We search 12 crystals that contain mercury for one with a band gap of 0.679 eV within 0.100 eV, calculating the band gap with HSE06 in the unnamed plane-wave code for one candidate at a time. The calculations start from structures relaxed with PBE.

For every candidate, the mean atomic mass is already known and appears in the following table.

\begin{tabular}{lrr}
\hline
candidate & structure & mean atomic mass (u) \\
\hline
Zn2CdHgSe4 & Pmm2 & 95 \\
Mg7HgSe2S6 & Cm & 45 \\
Hg3SeS2 & P3m1 & 124 \\
HgTe & zinc blende & 164 \\
Hg2O & Pn-3m & 139 \\
Zn3Hg3Te2Se3S & P31m & 110 \\
ZnHg2S3 & Imm2 & 94 \\
CuHgTeS & P-4m2 & 106 \\
Hg5Te2S3 & R3m & 135 \\
HgS & P3\_221 & 116 \\
Zn4Hg4SeS7 & P3m1 & 85 \\
ZnHgTeSe & R3m & 118 \\
\hline
\end{tabular}

The choice follows a trend from earlier results for crystals that contain mercury: those with a higher mean atomic mass mostly show a smaller band gap. The search begins with HgTe, which yields 0.000 eV. To bring the value up, we select Hg2O, whose mean atomic mass of 139 u is lower, and obtain 0.000 eV. Since the result is too low, the next candidate has a lower mean atomic mass. For ZnHgTeSe (118 u), we obtain 0.506 eV. The straight line through the last two results meets the target at a mean atomic mass of about 111 u, so Zn3Hg3Te2Se3S, with 110 u, comes next. It gives 0.624 eV. With this result, the search finds the crystal that matches the target of 0.679 eV.